The film height of MoSeS (single layer) depends on the biaxial strain in its plane. Using GFN1-xTB in tblite 0.8.0, we search for the setting that brings it to 3.410 Å, within 0.005 Å. Runs are available at 0, +1.5, +3 and +6 % and at no other settings.

The first run, at 0 %, gives 3.436 Å.

An initial value above the target, obtained at the limit of the range, left settings on only one side to try. Next was +3 %: 3.383 Å.

From the last two runs, a linear estimate gives about +1.5 %. The next run is made at +1.5 %, the setting closest to it, with the result 3.408 Å.

Since this is within the tolerance, the search is complete.